Runs with r2SCAN+rVV10 in VASP were made to find the biaxial strain in the (0001) plane at which RhTe2 (CdI2 type) had a density of 8.37 g/cm³, within 0.02 g/cm³. Calculations could be carried out only at -2.4, -1.2, 0, +1.2 and +2.4 %.

The search began at +2.4 %, which gave 8.05 g/cm³. Because stretching a crystal usually lowers its density, a result that was too low indicated which side to search next. The workflow ran 0 % and obtained 8.22 g/cm³. From the last two runs, a linear estimate placed the target near -2.1 %. The nearest available setting, -2.4 %, gave 8.37 g/cm³. This value was accepted as within the tolerance, which ended the search.